# The pressure at which AlBN2 (P-6m2) reaches a target volume per atom

Calculations with rVV10 in Quantum ESPRESSO locate the pressure at which the volume per atom of AlBN2 (P-6m2) comes to 11.6 Å³, accepting a deviation of 0.1 Å³. We compute this quantity only at 0, 2, 4 and 6 GPa.

The search begins at 0 GPa, which yields 12.7 Å³. So far the value is too high. The known trend that pressure lowers the volume per atom points toward 4 GPa, and the run there produces 11.4 Å³. With the target between the values at 0 GPa and 4 GPa, the next run goes to 2 GPa. It yields 11.9 Å³. No setting meets the tolerance. The target of 11.6 Å³ lies between the results for the neighbouring settings 2 GPa and 4 GPa, but neither falls close enough. The closest is 4 GPa, with 11.4 Å³, and a straight line between the two results reaches the target at about 3.2 GPa.

We summarize all of these runs below, in the order in which they were made.

```
pressure (GPa),volume per atom (Å³)
0,12.7
4,11.4
2,11.9
```